## Tuning CoSbO4 (I-4m2) to a chosen mean nearest-neighbour distance by varying the biaxial strain in the (100) plane

Using SIESTA with PBEsol, we search for the biaxial strain in the (100) plane at which CoSbO4 (I-4m2) has a mean nearest-neighbour distance of 1.9332 Å, to within 0.0010 Å. Runs can be done at -1.6, -0.8, 0, +0.8 and +1.6 %, but not at any setting in between or beyond.

At 0 %, the first result is 1.9256 Å. Physics helps here: stretching a crystal usually moves its atoms apart. As the current value is too low, we move to +0.8 %. The result is 1.9295 Å. A straight line through the last two runs reaches the target at about +1.56 %. The nearest available setting is +1.6 %, which gives 1.9333 Å. That is close enough to the target of 1.9332 Å, so the search ends after three runs.

Here is the full list of runs, kept in the order in which we made them.

```
strain (%)  mean nearest-neighbour distance (Å)
0                                        1.9256
0.8                                      1.9295
1.6                                      1.9333
```